Selecting a crystal by minimum direct gap among crystals that contain chlorine

Among 13 crystals that contain chlorine, a crystal with a minimum direct gap of 2.203 eV, within 0.200 eV, is sought. Each minimum direct gap comes from an LAK calculation in VASP 6.6.1, done one candidate after another. All calculations start from structures relaxed with r2SCAN. Known values of mean atomic mass for all candidates are as follows.

| candidate | structure | mean atomic mass (u) |
|---|---|---|
| BaCSNCl | P2_1/m | 46.2 |
| CaH2CClO3 | C2/m | 17.2 |
| KClO3 | R3m | 24.5 |
| K2YAuCl6 | Fm-3m | 57.7 |
| Li5Cl2F3 | R-3m | 16.3 |
| CsAgCl2 | P4/nmm | 77.9 |
| CsLuBr2Cl2 | R3m | 89.8 |
| Ca6As3Br2Cl | P31m | 55.0 |
| CsRbTl2Cl6 | F-43m | 84.0 |
| K2InAuCl6 | Fm-3m | 60.3 |
| In6Br5Cl | C2/m | 93.7 |
| CsRbAl2Cl6 | F-43m | 48.5 |
| CaCl2 | Pnnm | 37.0 |

Guiding the choice here is a trend from earlier results for crystals that contain chlorine, in which a higher mean atomic mass mostly comes with a smaller minimum direct gap.

The first candidate is CaH2CClO3, with a minimum direct gap of 4.279 eV. Since the result is too high, CsRbAl2Cl6 is chosen for its higher mean atomic mass (48.5 u). It gives 2.959 eV. From a linear estimate through the last two results, the target lies near a mean atomic mass of 66.4 u. The closest remaining candidate is K2InAuCl6, at 60.3 u, giving 0.333 eV. Using a straight line through the last two results, the target mean atomic mass is about 51.9 u. Among the remaining candidates Ca6As3Br2Cl is closest, at 55.0 u, and yields 2.293 eV. This matches the target of 2.203 eV within the tolerance, and after four runs the crystal sought has been found.